At which biaxial strain in the (0001) plane does SiGeO4 (P321) have an in-plane stress of 1.229 GPa? A deviation of up to 0.100 GPa is accepted. The search uses PET-OMat-S calculations run in UPET. The set of accessible settings is limited to -2, -1, +1 and +2 %.

The first setting is -2 %. It yields -1.479 GPa. The last result was too low. It follows from physics that more stretching needs more tensile stress. The search accordingly proceeds to +1 %. The run gives 0.659 GPa.

Drawing a straight line through the last two runs puts the target at about +1.8 %. The run is made at +2 %, as close as possible. It gives 1.296 GPa. This matches the target of 1.229 GPa closely enough. The search ends.